The volume per atom of W2Si3Ge (Amm2) depends on the biaxial strain in the (001) plane. We look for the biaxial strain in the (001) plane at which it equals 14.4 Å³, within 0.1 Å³. All runs use PBEsol in SIESTA 5.4.2. The calculations are limited to the settings 0, +0.8, +1.6 and +2.4 %.

Step 1: run at 0 %. The value is 13.9 Å³.

The value so far is too low. We know that stretching a crystal usually gives it more volume. This tells us which side to search. The next setting is +1.6 %, and it gives 14.2 Å³.

We draw a straight line through the last two results. It meets the target near +2.67 %. We run at +2.4 %, the closest setting, and get 14.4 Å³.

The tolerance is met. The search took three runs.